Band gap of Al4SbAs3 (P-43m) and the biaxial strain in the (001) plane required for a given value

At what biaxial strain in the (001) plane does the band gap of Al4SbAs3 (P-43m) reach 0.54 eV, within 0.01 eV? Calculations with PBEsol in VASP are used to answer this. Results can be obtained at 0, +0.75, +1.5 and +2.25 % and at no other setting.

The initial run is made at 0 % and gives 0.63 eV. At the extreme setting used first, the value was too high. This leaves only the settings on one side to be tried. The run at +1.5 % gives 0.54 eV. That result lies within the tolerance, and the search is complete.